We have 15 films that contain tin and want one whose ionisation energy is 6.015 eV, give or take 0.100 eV. The ionisation energy is calculated with PBE in Quantum ESPRESSO 7.5, one candidate at a time.

From previous calculations we know the band gap for every candidate. Here they are:

```
candidate,crystal structure,film,band gap (eV)
SnPb4SeS4(100),I4mm,4.3 Å,1.6
Si2Ge3Sn(11-20),P3m1,"4.1 Å, H-capped",1.9
Cs2SnI4Br2(101),I4/mmm,13.6 Å,0.7
Sr2TiSnO6(100),I4/m,11.3 Å,2.6
GeSn(11-20),R-3m,"8.8 Å, H-capped",0.3
ScSnSe2I(100),I-4m2,4.5 Å,1.6
MgSnO3(0001),–,"10 Å, Mg at the surface",2.9
Sn3PbO8(010),Cmmm,6.9 Å,0.6
SnO2(100),rutile,12.1 Å,1.3
Ge2SnTe2Se(11-20),P3m1,6.3 Å,0.6
Zr2Sn3O10(110),–,"7 Å, Zr at the surface",1.9
Ge2Sn(11-20),P3m1,"8.6 Å, H-capped",0.6
SnSiO4(110),C222_1,10.5 Å,2.4
SnGeSiC(11-20),R3m,7.5 Å,0.2
SnS2(110),Fd-3m,10.5 Å,0.9
```

Among films that contain tin, a larger band gap has mostly gone with a higher ionisation energy in earlier results, so that is our guide here.

We began with Ge2SnTe2Se(11-20), whose ionisation energy comes out at 4.853 eV. The value is too low, so we went for SnO2(100), which has a larger band gap of 1.3 eV. It gives 7.968 eV. Going by a linear estimate from the last two results, the target lies at a band gap of about 0.9 eV. The best match left is SnS2(110) at 0.9 eV, giving 6.006 eV. That matches the target of 6.015 eV, so this crystal is our answer and the search is done.